This section searches 9 films with (11-20) faces for a surface energy of 0.39 J/m², with a tolerance of 0.07 J/m². Each candidate is calculated in turn with PBE using CP2K.

Earlier calculations provide the mean nearest-neighbour distance for all candidates. These values are collected below.

| candidate | crystal structure | film | mean nearest-neighbour distance (Å) |
|---|---|---|---|
| ScCuS2(11-20) | P3m1 | 9.3 Å | 2.33 |
| TiCuO2(11-20) | R-3m | 4.4 Å | 1.91 |
| GaInAsP(11-20) | R3m | 4.1 Å | 2.42 |
| TlSbTe2(11-20) | R-3m | 6.7 Å | 3.14 |
| Al2Ni(11-20) | P-3m1 | 5.6 Å | 2.39 |
| AlB2(11-20) | P6/mmm | 6.0 Å | 1.91 |
| TaN(11-20) | WC type | 8.8 Å | 2.15 |
| SnPbTe2(11-20) | R-3m | 4.6 Å | 3.02 |
| ScInN2(11-20) | R-3m | 4.9 Å | 2.21 |

For films with (11-20) faces, earlier results indicate that the mean nearest-neighbour distance and the surface energy mostly move in opposite directions: a larger mean nearest-neighbour distance tends to accompany a smaller value of surface energy. The choice of candidates follows this. Starting with SnPbTe2(11-20), the surface energy is found to be 0.17 J/m². Too low a value calls for a smaller mean nearest-neighbour distance, so GaInAsP(11-20) (2.42 Å) follows. It gives 0.37 J/m². This crystal fulfils the condition, which concludes the search.